We searched for the pressure at which the density of TiGeO4 (F-43m) equals 2.29 g/cm³ to within 0.01 g/cm³. All runs used WC as implemented in ABINIT 10.8.3. The calculations are limited to 0, 1.5, 3, 4.5 and 6 GPa.

The first run, at 3 GPa, gave 2.32 g/cm³.

So far the result is too high. It is known that pressure raises the density. The search therefore moves to 1.5 GPa. There the value is 2.29 g/cm³.

This meets the tolerance. In total, the search required two runs.